The question was at which biaxial strain in the (001) plane the band gap of CdSiP2 (I-42d) reaches 1.28 eV, to within 0.01 eV. I've tried to answer it with LDA calculations in CP2K. These calculations start from structures relaxed earlier with HSE06. We can run at -1.5, -0.75, 0, +0.75 and +1.5 %, but not at anything in between or beyond those.

A first calculation at +0.75 % came out at 1.21 eV.

Too low, then, though from one point there's no telling which way to go. I therefore did a second run at −0.75 %, which came out at 1.35 eV.

Going by a straight line through the two most recent runs, the target should lie near 0.00 %. I used the nearest available setting, 0 %, which gave 1.28 eV.

That falls within the tolerance, so no further runs were needed.